The question is which of 8 crystals of space group Cmmm that contain oxygen reaches a band gap of 1.81 eV within 0.03 eV. Each candidate gets its own AM05 calculation in VASP 6.6.1.

I list the volume per atom of each candidate here, as known from earlier calculations.

| candidate | volume per atom (Å³) |
|---|---|
| HfSiO4 | 10.10 |
| ScNbO4 | 11.99 |
| HfSiGe2O8 | 9.84 |
| ZrSiGe2O8 | 9.93 |
| HfTiSi2O8 | 9.61 |
| TiSiGe2O8 | 9.37 |
| TiSiO4 | 9.13 |
| SiGe2SnO8 | 9.78 |

The choice is guided by earlier results for crystals of space group Cmmm that contain oxygen, where a larger volume per atom has mostly come with a larger band gap.

My first calculation is for SiGe2SnO8. The result is 1.68 eV. The result is too low. Next is HfSiO4, whose volume per atom is larger at 10.10 Å³, and it gives 1.83 eV. I stopped here, since this crystal fits the target of 1.81 eV.